### Finding the biaxial strain in the (0001) plane for a target mean nearest-neighbour distance in AlInSbP (R3m)

Target: a mean nearest-neighbour distance of 2.498 Å ± 0.002 Å for AlInSbP (R3m), by adjusting the biaxial strain in the (0001) plane. Calculations: r2SCAN+D3(BJ), VASP 6.6.1. Settings available for runs: -2, -1, 0, +1 and +2 %. Intermediate values are not covered.

We start at +1 % and obtain 2.488 Å. The value so far is too low. Since stretching a crystal usually moves its atoms apart, the next setting is +2 %, which gives 2.497 Å. That is close enough to the target of 2.498 Å, and no further runs are needed.